The question is which of 12 crystals that contain molybdenum reaches a formation energy of -1.1200 eV/atom, with a tolerance of 0.0200 eV/atom. r2SCAN+D3(BJ) calculations in the unnamed code test one candidate at a time. Each candidate's mean nearest-neighbour distance is known from earlier calculations and appears in the following table.

```
candidate,mean nearest-neighbour distance (Å)
ZrMoN2 (P-3m1),2.216
MoTeSe (Pnma),2.589
Mo2Te3Se (P3m1),2.658
Mo2SeS3 (P3m1),2.422
MoSeS (R3m),2.445
TiMoS4 (P-6m2),2.413
ReMoSeS3 (Pm),2.399
TaWMoS6 (P3m1),2.423
W2Mo3Se7S3 (Cm),2.465
NbW2MoSe8 (Pmm2),2.537
ReMo3Se2S6 (Cm),2.409
TaMo3S8 (Pmm2),2.411
```

Earlier results for crystals that contain molybdenum show that those with a larger mean nearest-neighbour distance mostly have a higher formation energy, and this guides the choice.

1. The first calculation, for TiMoS4, gives -1.2290 eV/atom.
2. That is too low, so a crystal with a larger mean nearest-neighbour distance comes next: W2Mo3Se7S3, with 2.465 Å. It gives -0.8026 eV/atom.
3. By a straight line through the last two results, the target lies at a mean nearest-neighbour distance of roughly 2.426 Å. Next is TaWMoS6 (2.423 Å), with a result of -1.1011 eV/atom.

This crystal is the one that was looked for, so the search ends here.